For HfWN2 (P-3m1), we seek the biaxial strain in the (10-10) plane giving a volume per atom of 11.280 Å³, with a tolerance of 0.008 Å³, from SevenNet-l3i5 calculations carried out in SevenNet. Calculations are available only at -0.5, 0, +0.5 and +1 %.

Starting at +0.5 %, we obtain 11.334 Å³.

It is known that stretching a crystal usually gives it more volume. As the result was too high, the search moved to 0 % and obtained 11.282 Å³. The result meets the target of 11.280 Å³ within the tolerance, ending the search after two runs.